At which share of Zn replaced by Cd does the mean nearest-neighbour distance of ZnTe (wurtzite) come to 2.6091 Å, within 0.0050 Å? Bond-order calculations in LAMMPS 22 Jul 2025 were used to find out. No runs could be made outside the settings 0, 16.7, 66.7, 83.3 and 100 %.

A first calculation at 100 % returned 2.8065 Å.
Since the first run was already at the limit of the range and gave too high a value, the remaining settings all lay in one direction. 66.7 % was selected next. Result: 2.6834 Å.
The last step went the right way but not far enough, so the next run was at 0 %. It gave 2.6110 Å.
The tolerance was met, and the search ended here.